### Finding the strain along [0001] under uniaxial stress that gives SiO2 (P3_221) a chosen volume per atom

I want to find the strain along [0001] under uniaxial stress at which SiO2 (P3_221) has a volume per atom of 12.289 Å³, within 0.020 Å³. For this I use non-SCC DFTB in DFTB+ 25.1. For this question I work with the settings -2, -1, 0, +1 and +2 % only, because those are the ones at which a run can be done.

Starting at -1 %, I find 12.181 Å³.

The current result is too low. I use the fact that stretching a crystal usually gives it more volume, so 0 % is the natural next step. It gives 12.293 Å³.

This is close enough to the target of 12.289 Å³, and the search ends after two runs.

Interpolated between the runs, the setting for exactly 12.289 Å³ comes to about -0.04 %.